Locating a desired value of effective hole mass among crystals of space group P3m1 that contain nitrogen

To find which of 13 crystals of space group P3m1 that contain nitrogen reaches an effective hole mass of 0.757 mₑ to within 0.020 mₑ, candidates were calculated in turn using PBE as implemented in CP2K. The crystal structures used in these calculations had previously been relaxed with PBEsol.

The table below lists the candidates together with their band gap, taken from earlier calculations.

```
candidate      band gap (eV)
YScN2                  1.297
Y3ScGa4In4N12          1.271
Al7GaN8                3.513
AlGaIn6N8              0.374
Sc6AlGaN8              0.910
Y3Sc2GaN6              0.304
Y3Sc2InN6              0.476
Al7InN8                1.490
Al4GaInN6              1.532
Y3Al2InN6              1.321
AlBN2                  4.227
ScAl5N6                3.071
YAlGa2N4               1.966
```

The choice was guided by earlier results for crystals of space group P3m1 that contain nitrogen, in which a larger band gap usually accompanied a larger effective hole mass.

The first candidate is Y3Al2InN6, whose effective hole mass comes out as 0.502 mₑ. This is too low, so a crystal with a larger band gap is taken next: ScAl5N6, with a band gap of 3.071 eV. It gives 1.415 mₑ. A straight line through the last two results puts the target at a band gap of about 1.810 eV. Of the remaining candidates, YAlGa2N4 comes closest with 1.966 eV, and it gives 0.860 mₑ. Drawing a straight line through the last two points suggests a band gap of roughly 1.761 eV, and Al4GaInN6, at 1.532 eV, is the closest candidate left. Its value is 0.770 mₑ. Its result meets the target of 0.757 mₑ within the tolerance, which identifies it as the crystal sought.